Adjustment of the minimum direct gap of Sb2Te2S (single layer) by variation of the biaxial strain in its plane

For Sb2Te2S (single layer), the biaxial strain in its plane is to be found at which the minimum direct gap comes to 0.698 eV, with a tolerance of 0.008 eV. The runs are done with PBE in VASP 6.6.1. Runs may be carried out at -2.4, -1.2, 0, +1.2 and +2.4 %, and at no other settings.

The first run is made at 0 %, and 0.782 eV is obtained. This is too high, and with one run it is not yet known which way to go. A second run is made at -1.2 %, giving 0.826 eV.

A straight line through the last two runs reaches the target at about +2.3 %. The nearest available setting, +2.4 %, gives 0.696 eV. Since the tolerance is satisfied, the search stops at this point, after three runs.

The runs are summarised below in the order in which they were made.

| strain (%) | minimum direct gap (eV) |
|---|---|
| 0 | 0.782 |
| -1.2 | 0.826 |
| 2.4 | 0.696 |